The question is which shear strain between [010] and [001] brings the effective hole mass of Ga4GeO8 (C2/m) to 3.175 mₑ, within 0.004 mₑ. It is answered with r2SCAN in VASP. Values are available at 0, +2.25, +4.5 and +6.75 %. Other settings have no entries.

Run 1 is at 0 %. The result is 3.186 mₑ.

The first result, from an end setting, was too high. Settings on one side are all that is left. We try +4.5 % next. The result is 3.142 mₑ.

The target lies between the results at 0 % and +4.5 %. So the next run is at +2.25 %, between them. It gives 3.175 mₑ.

This matches the target of 3.175 mₑ within the tolerance. The search stops after three runs.